# HfTi3O8 (C2/m): finding the strain along [010] under uniaxial stress that gives the wanted volume per atom

For HfTi3O8 (C2/m), which strain along [010] under uniaxial stress gives a volume per atom of 10.726 Å³? A result within 0.010 Å³ counts. We find out with PBEsol in VASP. Pick from -3, -1.5, 0, +1.5 and +3 %. Those are the only settings we can run.

We start at 0 %. The result is 10.835 Å³. With the value too high, we look to what we know: stretching a crystal usually gives it more volume. This points to −1.5 %, which gives 10.781 Å³. A straight line through the last two runs reaches the target at about −3.0 %. The nearest available setting is −3 %. It gives 10.724 Å³. Good, that is within the tolerance. No more runs are needed.